The aim is to find, among 10 crystals of the CsCl type, one with a maximum zone-centre phonon frequency without LO shift of 241.2 cm⁻¹, to within 6.0 cm⁻¹. The maximum zone-centre phonon frequency without LO shift is calculated with PBE in VASP 6.6.1, one candidate at a time.

The bulk modulus of each candidate, from earlier calculations, is listed below.

```
candidate,bulk modulus (GPa)
MnAu,114.00
RbF,28.91
AlIr,231.81
YMg,41.79
TiMo,173.23
AlRh,196.58
AlCo,179.49
YAg,66.63
ScRu,142.50
TaMo,230.32
```

The choice is guided by earlier results for crystals of the CsCl type: where the bulk modulus is higher, the maximum zone-centre phonon frequency without LO shift is mostly higher too. A first calculation, for MnAu, gives 161.0 cm⁻¹. The result falls short, so a higher bulk modulus is tried: AlRh, at 196.58 GPa, gives 275.3 cm⁻¹. By a linear estimate, the target corresponds to a bulk modulus of about 171.94 GPa. Of the remaining candidates, TiMo is closest at 173.23 GPa. Its result is 238.7 cm⁻¹. Close enough to 241.2 cm⁻¹, so this crystal is the one looked for.